The search concerns which of 12 crystals of two elements has a minimum direct gap of 1.666 eV to within 0.100 eV. Candidates are evaluated one by one using HSEsol in VASP. The crystal structures had been relaxed beforehand with PBE+D3(BJ). The mean atomic mass of each candidate, known beforehand, is listed below.

| candidate | mean atomic mass (u) |
|---|---|
| GaTe (P-6m2) | 98.66 |
| As2S3 (R-3m) | 49.20 |
| ZrSe2 (CdI2 type) | 83.06 |
| V2O5 (P2_1/m) | 25.98 |
| MoSe2 (R3m) | 84.63 |
| GeF4 (I4/mmm) | 29.72 |
| Bi2Se3 (Pnma) | 130.97 |
| SiS2 (CdI2 type) | 30.74 |
| InSe (P-6m2) | 96.90 |
| MgI2 (R-3m) | 92.70 |
| GaSe (P-6m2) | 74.35 |
| Sb2Te3 (Pnma) | 125.26 |

Among crystals of two elements, a smaller minimum direct gap has mostly been found together with a higher mean atomic mass in earlier work. The selection is guided accordingly.

Calculation of the first candidate, InSe, gives 0.957 eV. As the result is too low, ZrSe2 is calculated next, its mean atomic mass of 83.06 u being lower. It yields 1.632 eV. This result is within the tolerance, so this crystal was identified as the one sought.